Which of 15 films that contain gallium has a band gap of 1.987 eV, within 0.100 eV? The band gap is calculated for one candidate at a time with r2SCAN in the unnamed code.

Listed below is the mean nearest-neighbour distance for each candidate, as found in earlier calculations.

```
candidate	crystal structure	film	mean nearest-neighbour distance (Å)
Sc2GaN3(100)	Cmc2_1	5.4 Å	2.0034
AlGaAsN(11-20)	P3m1	3.6 Å	1.9503
HfTiGa2As2(100)	C2	8.9 Å	2.6254
GaIn4Sb5(100)	I-4m2	7.0 Å	2.7843
AlGa2In2Sb5(11-20)	R3m	4.5 Å	2.6649
Ti2GaPt2Sb(110)	I-42d	8.6 Å	2.5374
Ga5As3P2(11-20)	R3m	3.9 Å	2.3378
Ga5AsP3N(100)	Imm2	3.8 Å	2.1758
GaIn3P4(010)	Cm	8.2 Å	2.4384
AlGa3P2N2(010)	Cm	3.5 Å	1.9474
Ga2PN(11-20)	P3m1	3.5 Å	1.9388
GaAg2BS4(100)	I-4	5.5 Å	2.0936
GaAgBrN(11-20)	R3m	6.6 Å	2.1200
Ga6Sb2AsP3(100)	C2	12.3 Å	2.4108
Sc2Ta2GaAs(110)	F222	9.1 Å	2.7281
```

Among films that contain gallium, a larger mean nearest-neighbour distance has mostly gone with a smaller band gap in earlier results, and the search uses this as a guide. For GaIn4Sb5(100), the first candidate, the result is 0.356 eV. For Ga5As3P2(11-20), chosen for its smaller mean nearest-neighbour distance of 2.3378 Å after a result that was too low, the calculation gives 2.002 eV. Since the result falls within the tolerance of the target, this crystal is the answer and the search ends.